Aim: the strain along [1-100] under uniaxial stress that brings the density of MoS2 (P6_3/mmc) to 5.035 g/cm³, within 0.004 g/cm³. Method: PET-OMat-S+D3(BJ) in UPET. The set of settings I can compute is fixed to 0, +1, +2 and +3 %, and no other setting can be checked.

I begin with a run at 0 % and obtain 5.067 g/cm³. So far the value is too high. It is known that stretching a crystal usually lowers its density. I therefore choose +1 % as the next setting and obtain 5.037 g/cm³. This is within the tolerance, so I stop here.